The question is at which biaxial strain in the (001) plane the mean nearest-neighbour distance of Ba2ZrTiO6 (P4/mmm) reaches 2.1978 Å, within 0.0010 Å. Calculations with rigid-ion Morse in LAMMPS answer it. Runs are available only at -0.75, 0, +0.75 and +1.5 %.

The search starts at 0 %. The result is 2.1785 Å. The last result was too low. The next setting was chosen on the side indicated by a known effect. That effect is that stretching a crystal usually moves its atoms apart. With +1.5 %, the value is 2.1982 Å. This value lies close enough to the target of 2.1978 Å. The search is complete.